# Finding a target minimum optical phonon frequency among crystals of four elements

Calculations with PBEsol in the unnamed code are used to identify which of 11 crystals of four elements has a minimum optical phonon frequency of 50.11 cm⁻¹, to within 5.00 cm⁻¹. They are done one candidate at a time. The following table gives the bulk modulus of the candidates, as obtained in earlier calculations.

| candidate | structure | bulk modulus (GPa) |
|---|---|---|
| TiNbSi3Ge | C2 | 162.73 |
| Zn3Be2SeS4 | I-4m2 | 82.29 |
| Ti3TaAl2N2 | P3m1 | 178.81 |
| ScGa2Cu3O6 | C2/m | 158.31 |
| TaNbVC3 | I4mm | 318.82 |
| ZnCd3Te2Se2 | P3m1 | 47.92 |
| AlGaIn2Sb4 | R3m | 46.75 |
| Al3In5As4P4 | Cm | 66.92 |
| Cu2GeSe2S | Imm2 | 74.70 |
| YInCO | P6_3mc | 135.59 |
| Na2GaCoO4 | C2/m | 136.70 |

The choice is guided by earlier results for crystals of four elements, which show that those with a higher bulk modulus mostly have a higher minimum optical phonon frequency.

We begin with ScGa2Cu3O6, which gives 62.32 cm⁻¹. This is too high, so a crystal with a lower bulk modulus is chosen next: Na2GaCoO4, with a bulk modulus of 136.70 GPa. It gives 179.43 cm⁻¹. This departs from the rule of thumb: Na2GaCoO4 lies further from the target. The bulk modulus is thus not the only factor, and the search proceeds. Since the value lies above the target, AlGaIn2Sb4 follows, with its lower bulk modulus of 46.75 GPa. It yields 28.75 cm⁻¹. The last two results indicate, by a linear estimate, a bulk modulus of roughly 59.50 GPa. Among those left, Al3In5As4P4 with 66.92 GPa is nearest, and its result is 43.02 cm⁻¹. A straight line through the last two results puts the target at a bulk modulus of about 76.94 GPa. Of the remaining candidates, Cu2GeSe2S comes nearest (74.70 GPa), and it gives 52.27 cm⁻¹. This agrees with the target of 50.11 cm⁻¹ within the tolerance, which identifies the crystal sought after five runs.